To pin down the pressure at which Na3Sb (P6_3/mmc) had a band gap of 0.964 eV, within 0.030 eV, a series of PBEsol runs was made in GPAW. Before these calculations, the crystal structures had been relaxed with r2SCAN. Only a fixed set of settings was available for the simulations: 0, 2, 4, 6 and 8 GPa.

Starting at 0 GPa, the calculation returned 0.421 eV. An extreme setting opened the search and produced a value below the target. The next step therefore went the only way left, to 4 GPa, where the result was 0.799 eV. A straight line through the last two runs reached the target at about 5.7 GPa. The nearest available setting was 6 GPa, which gave 0.953 eV. The search stopped at 6 GPa, where the value of 0.953 eV met the target. It had taken three runs.